SiC (zinc blende): setting the mean nearest-neighbour distance through the choice of shear strain between [110] and [001]

The aim was a mean nearest-neighbour distance of 1.8864 Å for SiC (zinc blende), to within 0.0010 Å, by adjusting the shear strain between [110] and [001]. The calculations used r2SCAN in VASP 6.6.1. No settings other than 0, +1.5, +3 and +4.5 % can be used for the runs.

At +3 %, the calculation gives 1.8691 Å. Too low, but with only one run the direction is unknown. A run at +1.5 % gave 1.8774 Å. Linearly, the target would be reached at about −0.1 %. The nearest setting available is 0 %, and it yields 1.8858 Å. The target is met at 0 %, where the calculation gives 1.8858 Å. In total, three runs were made.